We searched for the share of S replaced by Se at which WS2 (single layer) had a mean nearest-neighbour distance of 2.4390 Å, allowing a deviation of 0.0040 Å. All runs used PBE in GPAW. We could only run calculations at 0, 12.5, 62.5, 87.5 and 100 %, so we limited the search to these settings.

We began with a run at 100 %, which gave 2.5581 Å. We had started at one end of the range, and the result there was already too high. Because no setting lay further out on that side, the search could only continue in the other direction. The next run used 62.5 % and returned 2.5039 Å. Using a linear estimate from the last two runs, we expected the target at about 18 %. The run at 12.5 %, the nearest available setting, gave 2.4369 Å. This was within the tolerance, so the search stopped here.